## Picking out one of the crystals that contain zinc by its minimum direct gap

Which of 10 crystals that contain zinc has a minimum direct gap of 1.6 eV, within 0.1 eV? We calculate the minimum direct gap with r2SCAN in the unnamed code, one candidate at a time.

Below we list the mean atomic mass of the candidates, known beforehand.

```
candidate         structure  mean atomic mass (u)
ZnS                wurtzite                 48.72
ZnBr2              fluorite                 75.06
NaZnCl3    cubic perovskite                 38.94
ZnSiP2         chalcopyrite                 38.85
ZnGeP2         chalcopyrite                 49.99
ZnF2                anatase                 34.46
ZnTe            zinc blende                 96.49
Sr2ZnMoO6              I4/m                 43.26
Cu2ZnSnS4               I-4                 54.93
ZnSe            zinc blende                 72.18
```

Among crystals that contain zinc, a higher mean atomic mass mostly goes with a smaller minimum direct gap, according to earlier results. This guides our next pick.

1. Our first choice, NaZnCl3, yields 3.0 eV.
2. Too high. A higher mean atomic mass should help, so we try ZnGeP2 (49.99 u) and get 1.6 eV.

With this crystal the search is complete after two runs, since it is the one we are looking for.